Finding the biaxial strain in the (001) plane at which Cu2Sb (P4/nmm) reaches a target volume per atom

The aim is to find the biaxial strain in the (001) plane at which the volume per atom of Cu2Sb (P4/nmm) equals 16.949 Å³ to within 0.030 Å³. I use PBE calculations carried out with VASP. For this question I was limited to -1.5, -0.75, 0, +0.75 and +1.5 %.

I start at 0 % and obtain 16.663 Å³. At this point my result was too low. It is known that stretching a crystal usually gives it more volume, so the next setting I chose was +0.75 %, and it yielded 16.802 Å³. From a linear estimate based on the last two runs, I expect the target near +1.54 %. I run the closest available setting, +1.5 %, and obtain 16.937 Å³. The result agrees with 16.949 Å³ within the tolerance, which concluded the search. In total I made three runs.